At what pressure does the density of WMoS4 (P-6m2) reach 6.560 g/cm³, to within 0.009 g/cm³? Calculations with PBE+D3(BJ) in the unnamed code answer the question. Only certain settings are open to the calculations here, namely 0, 0.5, 1 and 1.5 GPa.

A first calculation at 0 GPa comes out at 6.500 g/cm³.
At this point the value is too low. It is well established that pressure raises the density, so 0.5 GPa is the sensible next step. It gives 6.563 g/cm³.
Close enough to the target of 6.560 g/cm³, that result ends the search.
Exactly 6.560 g/cm³ would come at roughly 0.476 GPa, to judge by interpolating between the runs.